### Band gap among crystals of space group Cmc2_1 that contain selenium

Among 8 crystals of space group Cmc2_1 that contain selenium, a crystal with a band gap within 0.04 eV of 1.30 eV is sought. Each candidate is calculated in turn with PBEsol, using Quantum ESPRESSO 7.5.

For each candidate, the volume per atom from earlier calculations is given in the table.

```json
[
  {"candidate": "Ba2InSbSe5", "volume per atom (Å³)": 29.2},
  {"candidate": "Mg3Se2S", "volume per atom (Å³)": 24.9},
  {"candidate": "Cs2Se3", "volume per atom (Å³)": 35.7},
  {"candidate": "Ba2YInSe5", "volume per atom (Å³)": 29.0},
  {"candidate": "Zn3Se2S", "volume per atom (Å³)": 21.3},
  {"candidate": "Ti2SeN2", "volume per atom (Å³)": 18.2},
  {"candidate": "Ba2YScSe5", "volume per atom (Å³)": 28.4},
  {"candidate": "Na6ZnSe2S2", "volume per atom (Å³)": 22.6}
]
```

Among crystals of space group Cmc2_1 that contain selenium, a larger volume per atom has mostly gone with a smaller band gap in earlier results, and the search uses this as a guide. We start with Na6ZnSe2S2, which gives 1.79 eV. Being above the target, this calls for a larger volume per atom. Ba2YScSe5, at 28.4 Å³, gives 1.30 eV. With a result inside the tolerance, this is the crystal sought, found after two runs.